Search among crystals with the wurtzite structure for a crystal with a given elastic constant C11

Calculations with MACE-MPA-0+D3(BJ) in MACE were run on one candidate at a time to find which of 8 crystals with the wurtzite structure had an elastic constant C11 of 34.24 GPa, within 6.00 GPa. The following values of volume per atom, one per candidate, came from earlier calculations.

\begin{tabular}{lr}
\hline
candidate & volume per atom (Å³) \\
\hline
ZnO & 12.155 \\
CdSe & 28.963 \\
AlSb & 28.919 \\
ZnSe & 22.920 \\
AlN & 10.419 \\
ZnS & 19.533 \\
ZnTe & 28.698 \\
AgCl & 26.744 \\
\hline
\end{tabular}

Among crystals with the wurtzite structure, a larger volume per atom had mostly gone with a lower elastic constant C11 in earlier results, and the choice was guided by this.

ZnO was calculated first and gave 198.25 GPa.

The value was too high. The search moved to a larger volume per atom with AgCl (26.744 Å³), which gave 35.81 GPa.

This crystal was accepted as the one sought, which ended the search.